Search for the biaxial strain in the (001) plane that yields a specified mean nearest-neighbour distance in CrCoNi2B4 (Pm)

Calculations with PBEsol, performed in CP2K 2026.2, are used to find the biaxial strain in the (001) plane that brings the mean nearest-neighbour distance of CrCoNi2B4 (Pm) to 1.9509 Å within 0.0010 Å. Runs are possible at -1.5, -0.75, 0, +0.75 and +1.5 % only, and no other settings were considered.

A first run at 0 % gives 1.9567 Å.

Because stretching a crystal usually moves its atoms apart, and the current value is too high, the search was moved to −1.5 %. There, 1.9427 Å was obtained.

Assuming a linear dependence between the last two points, the target would be reached at about −0.62 %. At −0.75 %, the nearest setting available, 1.9503 Å is obtained.

This is within the tolerance of the target, 1.9509 Å, and the search was ended after three runs.